Which biaxial strain in the (001) plane gives Ti3Al4W9 (C2) the wanted density

Search log for Ti3Al4W9 (C2): which biaxial strain in the (001) plane gives a density of 12.302 g/cm³, with a tolerance of 0.020 g/cm³? Each point is a PBE calculation in VASP 6.6.1. Runs can be done at -0.8, 0, +0.8 and +1.6 % only.

At 0 %, the first calculation returns 12.595 g/cm³.

Because stretching a crystal usually lowers its density, a value that is too high means stepping toward +0.8 %. Result: 12.449 g/cm³.

Drawing a straight line through the two latest results puts the target at about +1.61 %, so +1.6 % is used as the nearest available setting. Result: 12.304 g/cm³.

This meets the tolerance. Search finished.